### Selecting among crystals of two elements by mean nearest-neighbour distance

Calculations with CHGNet 0.3.0 in the chgnet package are used to search 13 crystals of two elements for one with a mean nearest-neighbour distance of 2.77 Å, within 0.03 Å. Only one candidate is calculated at a time. The mean atomic mass of each candidate is already known and is listed below.

```
candidate,structure,mean atomic mass (u)
CoCu,WC type,61
TiO2,I4_1/amd,27
CoGe,CsCl type,66
CrSb2,Pnn2,99
Si15Ge,Amm2,31
V5O12,C2,26
Cu3Pt,Cu3Au type,96
ScN,rock salt,29
MnCo,WC type,57
VPd3,I4/mmm,93
Si3Ge,P-4m2,39
NbO2,I4_1/amd,42
TiPt8,I4/mmm,179
```

Among crystals of two elements, a higher mean atomic mass has mostly been found to go with a larger mean nearest-neighbour distance. The choice of candidates is guided accordingly.

1. The first candidate chosen is TiO2. Its mean nearest-neighbour distance is calculated as 1.95 Å.
2. The value lies below the target. A candidate with a higher mean atomic mass is therefore needed, and CrSb2, with 99 u, is calculated, giving 2.71 Å.
3. A value below the target calls for a crystal with a higher mean atomic mass. The choice falls on TiPt8 (179 u), which yields 2.77 Å.

This crystal meets the target within the tolerance, and no further candidates are examined after three runs.